**Search for a specified minimum optical phonon frequency in crystals with the antifluorite structure**

The aim is to find, among 16 crystals with the antifluorite structure, one whose minimum optical phonon frequency equals 183 cm⁻¹ within 7 cm⁻¹. Candidates are calculated one at a time with PBEsol, using SIESTA. Below, each candidate is listed with its known mean atomic mass.

| candidate | mean atomic mass (u) |
|---|---|
| Li2S | 15 |
| Ga2Au | 112 |
| In2Cd | 114 |
| Fe2Ni | 57 |
| In2Rh | 111 |
| In2Pd | 112 |
| Mg2Si | 26 |
| Mg2Sb | 57 |
| Rb2S | 68 |
| Zn2Pt | 109 |
| Al2Au | 84 |
| Mg2Pb | 85 |
| V2Ni | 54 |
| Mg2Pt | 81 |
| In2Pt | 142 |
| In2Ag | 113 |

Among crystals with the antifluorite structure, a higher mean atomic mass mostly goes with a lower minimum optical phonon frequency, according to earlier results. The search uses this trend.

For V2Ni, the first candidate, the minimum optical phonon frequency comes out as 229 cm⁻¹. Since the result exceeds the target, the next candidate has a higher mean atomic mass. This is Mg2Pt (81 u), which gives 203 cm⁻¹. A straight line through the last two results puts the target at a mean atomic mass of about 102 u. Of the remaining candidates, Zn2Pt comes nearest (109 u), and it gives 160 cm⁻¹. From the last two results, a linear estimate suggests a mean atomic mass of about 94 u. Among the remaining crystals, Mg2Pb (85 u) is closest, and its value is 180 cm⁻¹. It is the crystal that was looked for, and the search ends here.